The question is at which strain along [0001] under uniaxial stress the density of VCo2MoP4 (P-6m2) reaches 6.189 g/cm³, within 0.006 g/cm³. We answer it with PBE calculations in SIESTA. For this question, the choice is limited to -1.5, 0, +1.5 and +3 %, since those are the only settings at which runs are possible.

At 0 %, the result is 6.172 g/cm³.

At this point the result is too low. It is known that stretching a crystal usually lowers its density. Following that, the next run uses -1.5 %, and the value there is 6.200 g/cm³.

Between the neighbouring settings -1.5 % and 0 % the result passes through the target of 6.189 g/cm³, but neither setting lands inside the tolerance. The best available is -1.5 %, giving 6.200 g/cm³. A straight-line estimate places the crossing near -0.9 %.